We want the lattice parameter a of Cd3Br4F2 (I4/mmm) to be 7.69 Å, within 0.02 Å. The question is which share of Br replaced by Cl gives this. Calculations with PBEsol+D3(BJ) in SIESTA 5.4.2 answer it. The allowed settings are 0, 50, 75 and 100 %. We cannot run a calculation at any other setting.

The first run is at 100 %. It gives 7.52 Å. Step 2. The value from the first run is too low. That run used an end setting, so all remaining settings lie on one side of it. We take 75 % next. The result is 7.62 Å. A straight line through the last two runs reaches the target at about 58 %. The nearest setting available is 50 %. It gives 7.68 Å. This meets the target of 7.69 Å within the tolerance. The search took three runs.